This search determines which of 14 crystals with the Heusler structure that contain manganese reaches an elastic constant C44 of 49.7 GPa within 4.0 GPa. The elastic constant C44 is obtained with MACE-MPA-0 in MACE 0.3.16, for one candidate per run. Table: formation energy of each candidate, taken from earlier calculations.

| candidate | formation energy (eV/atom) |
|---|---|
| HfVMn2 | -0.195 |
| MnAg2Sn | 0.132 |
| VMn2Tl | 0.279 |
| MnAlFe2 | -0.194 |
| MnInCu2 | 0.053 |
| Mg2MnIn | 0.150 |
| VMn2Si | -0.554 |
| MnInCo2 | 0.054 |
| MnRh2Sn | -0.472 |
| MnW2Si | 0.091 |
| VMn2Al | -0.351 |
| MnNi2Ge | -0.237 |
| MnGaCo2 | -0.257 |
| MnCo2Si | -0.450 |

In earlier results for crystals with the Heusler structure that contain manganese, crystals with a higher formation energy mostly had a lower elastic constant C44, and this is used to direct the search. Candidate 1: VMn2Si. Calculated elastic constant C44: 109.9 GPa. Above target. Selecting a higher formation energy: HfVMn2, formation energy -0.195 eV/atom, result 49.9 GPa. HfVMn2 meets the target with 49.9 GPa. The search required two runs.